Here we search for the biaxial strain in the (001) plane that gives MgSn5O6 (P4mm) a density of 5.84 g/cm³, to within 0.01 g/cm³. The calculations are done with LDA, using SIESTA. To answer this, we work with a short list of settings: -0.8, 0, +0.8 and +1.6 %. No other settings can be used for the runs.

We begin at 0 %. This first run gives 5.88 g/cm³. The value so far is too high. We know that stretching a crystal usually lowers its density, so the next setting should lie on the side this points to. We try +1.6 %, which gives 5.81 g/cm³. A straight line through the last two runs reaches the target at about +0.91 %. The nearest setting available is +0.8 %, and it gives 5.84 g/cm³. We have reached 5.84 g/cm³ within the tolerance, and the search ends here.